The question addressed here is what biaxial strain in the (001) plane gives TiTaSiGe (Pmmm) a mean nearest-neighbour distance of 2.5946 Å, allowing a deviation of 0.0005 Å. It is answered by calculations with PET-OMat-S in UPET. Calculations are available only at 0, +0.75, +1.5 and +2.25 %.

The value obtained at 0 %, the starting point, is 2.6045 Å. With the first run at the outermost setting and its value too high, only settings on the opposite side are left to consider. The next run, at +0.75 %, gives 2.6013 Å. A straight line through the last two runs reaches the target at about +2.32 %. The nearest available setting, +2.25 %, gives 2.5948 Å. This agrees with the target of 2.5946 Å within the tolerance, and the search ends after three runs.